The aim was to find the biaxial strain in the (001) plane at which the mean nearest-neighbour distance of GeSnO4 (P2_1/c) reached 1.9158 Å within 0.0010 Å. This was determined from rigid-ion Morse calculations in LAMMPS 22 Jul 2025. The grid of settings comprised -1.6, -0.8, 0, +0.8 and +1.6 % only.

A first calculation was made at -0.8 % and gave 1.9043 Å.

The run so far had given a value that was too low. The next setting, 0 %, was taken on the side indicated because stretching a crystal usually moves its atoms apart. It yielded 1.9104 Å.

From the last two points, a linear estimate put the target at roughly +0.71 %. The closest setting, +0.8 %, was used next and gave 1.9155 Å.

With this result inside the tolerance, the search ended.

For reference, the runs were collected in the table below, arranged in the sequence in which they were made.

```
strain (%)  mean nearest-neighbour distance (Å)
-0.8                                     1.9043
0                                        1.9104
0.8                                      1.9155
```